At what pressure does Ba2HgB2O6 (R-3m) reach a lattice parameter a of 5.4371 Å, to within 0.0040 Å? I run SevenNet-l3i5+D3(BJ) calculations in SevenNet to answer that. Keep in mind that the setup allows 0, 4, 8 and 12 GPa and nothing else.

My first run is at 0 GPa. It gives 5.4901 Å. At this point the result is too high, and pressure usually shortens the lattice parameters. That points to 4 GPa, and the run there gives 5.4584 Å. Going by a straight line through the last two points, the target lies at about 6.7 GPa. So I take 8 GPa, the nearest setting, which gives 5.4381 Å. That meets the target: at 8 GPa the value is 5.4381 Å, after three runs in all.